## Search over share of S replaced by Se for a target formation energy of Cu3AsS4 (P-43m)

The question addressed is at which share of S replaced by Se the formation energy of Cu3AsS4 (P-43m) reaches -0.2923 eV/atom, within 0.0100 eV/atom. This is answered by LDA calculations in CP2K. Only the settings 0, 25, 50, 75 and 100 % are available for the runs.

A first run was made at 75 %, giving -0.1766 eV/atom.

As the value is too high and the direction could not yet be judged, a second run was carried out at 50 %. A value of -0.2300 eV/atom was obtained.

A straight line through the last two runs reaches the target at about 21 %. The nearest available setting, 25 %, was run next and gave -0.2863 eV/atom.

The tolerance is met, so the search is ended here.